Which of 10 films that contain gallium has an ionisation energy of 5.14 eV, within 0.04 eV? The ionisation energy is calculated with r2SCAN in VASP 6.6.1, one candidate at a time. Earlier calculations give the band gap of each candidate, listed below.

| candidate | crystal structure | film | band gap (eV) |
|---|---|---|---|
| GaP(11-20) | wurtzite | 3.8 Å | 2.2 |
| Ga5AsP3N(100) | Imm2 | 7.5 Å | 0.8 |
| GaB2N3(100) | Imm2 | 5.4 Å | 2.7 |
| LiGaSe2(110) | I-42d | 8.3 Å | 2.9 |
| Ga2InSbAs2(100) | Imm2 | 8.4 Å | 1.2 |
| Ga2In3As3P2(11-20) | R3m | 6.2 Å | 0.7 |
| AlGa2Sb2As(11-20) | P3m1 | 4.2 Å | 1.6 |
| GaAs(001) | Pa-3 | 10.6 Å | 0.9 |
| Ga2In3As5(11-20) | R3m | 8.4 Å | 1.3 |
| AlGa2InP4(010) | Cm | 9.8 Å | 1.9 |

Within films that contain gallium, earlier results link a larger band gap to a higher ionisation energy in most cases. Candidates are chosen with this in mind.

First, GaP(11-20) is calculated. Its ionisation energy is 6.00 eV.

Too high. Next is Ga5AsP3N(100), whose band gap is smaller at 0.8 eV. Result: 5.16 eV.

With this result the crystal in question is found, after two runs.